Using PBE in VASP, we search for the strain along [1-100] under uniaxial stress at which the volume per atom of Si3Ge2Sn (P3m1) lies within 0.03 Å³ of 23.62 Å³. Only the settings -2, -1, 0, +1 and +2 % are open to calculation, so the search proceeds over this list alone.

A first calculation at −2 % yields 23.55 Å³. At this stage the value is too low. It is known that stretching a crystal usually gives it more volume, and so the setting 0 % should bring the value closer to the target. The run gives 23.81 Å³.

A linear estimate from the last two points puts the target at roughly −1.5 %, so the next run is at −1 %, the nearest setting we can use. It yields 23.68 Å³. The settings −2 % and −1 % are neighbours among those available, and the target of 23.62 Å³ lies between their results, yet neither result falls within the tolerance. The closer of the two is −1 %, with 23.68 Å³. A straight line drawn between the two results would reach the target at about −1.5 %.